The question is which of 11 crystals that contain scandium reaches an effective hole mass of 1.4 mₑ within 0.1 mₑ. Each candidate gets its own PBEsol calculation in VASP 6.6.1. Below is the band gap of each candidate, taken from earlier calculations.

| candidate | structure | band gap (eV) |
|---|---|---|
| Y3ScGa2N6 | Cm | 1.7 |
| ScAl2GaN4 | P2/m | 1.6 |
| YSc3Al2N6 | Pmm2 | 0.4 |
| ScAlBi2O6 | P-6m2 | 1.1 |
| ScAl3N4 | C2/m | 2.1 |
| Sc2ZrPbO6 | I-42m | 2.7 |
| Sc3TaO7 | C222_1 | 3.4 |
| Sc2Al5InO12 | R3 | 4.2 |
| YSc3Al3In2N9 | P31m | 1.5 |
| MgScTe2I | I-4m2 | 0.8 |
| Sc2In2BN5 | R3m | 0.9 |

For crystals that contain scandium, earlier results suggest that the effective hole mass is mostly larger when the band gap is larger. I pick the next candidate with this in mind. My first calculation is for ScAl3N4. The result is 0.5 mₑ. The result is too low. Next is Sc3TaO7, whose band gap is larger at 3.4 eV, and it gives 1.9 mₑ. The last two results define a straight line that reaches the target at a band gap of about 2.9 eV. Of the candidates not yet calculated, Sc2ZrPbO6 (2.7 eV) is closest, and its result is 1.4 mₑ. I stopped here, since this crystal fits the target of 1.4 mₑ.